### Choice of a crystal among crystals of two elements by transverse speed of sound

The task is to find, among 12 crystals of two elements, one with a transverse speed of sound of 5.0 km/s within 0.2 km/s. Candidates are calculated one by one with PBE+D4 in CP2K 2026.2. Each candidate's volume per atom, as found in earlier calculations, appears in the table below.

\begin{tabular}{lrr}
\hline
candidate & structure & volume per atom (Å³) \\
\hline
Li2O & antifluorite & 8.09 \\
GaP & rock salt & 16.57 \\
InP & rock salt & 20.61 \\
SiC & R-3m & 10.85 \\
InP & wurtzite & 25.77 \\
AlSb & zinc blende & 29.22 \\
BP & wurtzite & 11.36 \\
InN & zinc blende & 15.93 \\
SiC & wurtzite & 10.26 \\
CuI & wurtzite & 27.61 \\
GaSb & zinc blende & 28.87 \\
MgH2 & rutile & 9.99 \\
\hline
\end{tabular}

Among crystals of two elements, a larger volume per atom has mostly gone with a lower transverse speed of sound in earlier results, and the search uses this as a guide.

The calculation for GaP comes first and yields 2.8 km/s.

Too low, so the search moves to a smaller volume per atom. The choice is MgH2, with 9.99 Å³, which gives 4.9 km/s.

With 4.9 km/s, MgH2 meets the target of 5.0 km/s after two runs.